The following question is considered: which of 9 crystals that contain indium has a volume per atom of 18.88 Å³, within 0.50 Å³? The volume per atom is obtained with PET-OMAD-S in UPET 0.3.1, one candidate after another. The following table gives the mean atomic mass of the candidates, which is available before any calculation is made.

| candidate | structure | mean atomic mass (u) |
|---|---|---|
| In2Pd | antifluorite | 112.0 |
| Ga2In2AsN3 | R3m | 60.8 |
| AlIn2SbP2 | I-4m2 | 73.4 |
| Sc6InSnB2 | Fm-3m | 52.5 |
| Ga2InSbAs2 | I-4m2 | 87.6 |
| Ga2In3Sb3As2 | Imm2 | 99.9 |
| NaInTeSe | C2/m | 86.1 |
| GaInSbP | I-4m2 | 84.3 |
| YScInN3 | Cmmm | 48.5 |

Among crystals that contain indium, earlier results indicate that the volume per atom is mostly larger where the mean atomic mass is higher. The candidates are selected with this in mind.

The calculation is first performed for GaInSbP, yielding a volume per atom of 26.83 Å³. To lower the result, a crystal with a lower mean atomic mass is required, and Sc6InSnB2, with 52.5 u, is selected. It gives 19.66 Å³. From a straight line through the two most recent results, a mean atomic mass of about 49.0 u is expected to meet the target. The next candidate is YScInN3, whose mean atomic mass of 48.5 u comes closest, and the result is 12.78 Å³. For a target of 18.88 Å³, the results and the rule of the search point to a mean atomic mass between 48.5 u and 52.5 u. None of the candidates not yet computed has a mean atomic mass in this range, and the search was therefore concluded after three runs. The closest result was that of Sc6InSnB2, at 19.66 Å³.